For RbNaTe (half-Heusler), a volume per atom of 40.71 Å³ is targeted, with a tolerance of 0.20 Å³. The share of Rb replaced by K is varied, and each setting is calculated with PBEsol in VASP 6.6.1. The calculations are available only at the following settings: 0, 25, 75 and 100 %.

The initial setting is 75 %. It gives 39.14 Å³. The first value falls below the target. A second run at 0 % is needed to find the direction, and it gives 41.72 Å³.

A linear estimate from the last two results points to about 29 %. The run at 25 %, the closest available setting, gives 40.82 Å³. With this result, the target of 40.71 Å³ is met within the tolerance. The search is complete.